Which pressure brings Pd (fcc) to the wanted lattice parameter a?

We calculate the lattice parameter a of Pd (fcc) with PBEsol in VASP 6.6.1 at several values of the pressure, and stop when it reaches 3.829 Å within 0.002 Å. We restrict the search to 0, 2, 4, 6 and 8 GPa, since the setup allows runs at these settings only.

The first result is 3.875 Å, at 0 GPa. The result so far is too high. Since pressure usually shortens the lattice parameters, the search moves to 4 GPa, which gives 3.851 Å. A straight line through the last two runs reaches the target at about 7.7 GPa. The nearest available setting is 8 GPa, and it gives 3.829 Å. This lies within the tolerance, and the search closes after three runs.